## Volume per atom of MgAl (R-3m) as a function of strain along [1-100] under uniaxial stress

Calculations with PBE in CP2K 2026.2 are used to find the strain along [1-100] under uniaxial stress at which the volume per atom of MgAl (R-3m) comes to 19.934 Å³, allowing a deviation of 0.009 Å³. Calculations can be performed only at the following settings: 0, +0.5, +1 and +1.5 %.

At 0 %, the starting point, the result is 19.750 Å³.

The value obtained so far is too low. Since stretching a crystal usually gives it more volume, the next run is made at +0.5 %, which gives 19.803 Å³.

On a linear estimate from the preceding two runs, the target should be met near +1.74 %. The next run is at +1.5 %, the nearest setting available, and gives 19.928 Å³.

This result agrees with the target of 19.934 Å³ within the tolerance, and the search ends after three runs.